The task is to find the number of layers at which GaSe (P-6m2) has an electron affinity of 4.062 eV. A deviation of 0.010 eV is allowed. Each run is a calculation with PBEsol+D3(BJ), done in SIESTA 5.4.2. Structure relaxation was done earlier, with PBE+D3(BJ). Only the following settings can be computed: 1, 2, 3 and 4 layers.

Start with 4 layers. The calculation returns 4.098 eV. Step 2. The value from the first run is too high. That run used an end setting, so all remaining settings lie on one side of it. We take 3 layers next. The result is 4.065 eV. This value is close enough to the target of 4.062 eV. The search stops here.